**On the biaxial strain in the (001) plane at which TiNbSi4 (C2/m) attains a prescribed mean nearest-neighbour distance**

To find the biaxial strain in the (001) plane that brings the mean nearest-neighbour distance of TiNbSi4 (C2/m) to 2.4723 Å within 0.0005 Å, a series of LDA calculations was run in VASP. Calculations are, however, available only at -0.75, 0, +0.75 and +1.5 %, so the answer must be drawn from these settings alone.

The first run, at 0 %, gives 2.4758 Å.

It is known that stretching a crystal usually moves its atoms apart. As the result obtained so far is too high, the search moves accordingly to -0.75 %, where the value is 2.4725 Å.

As this is within the tolerance of the target, the search is complete, having required two runs in all.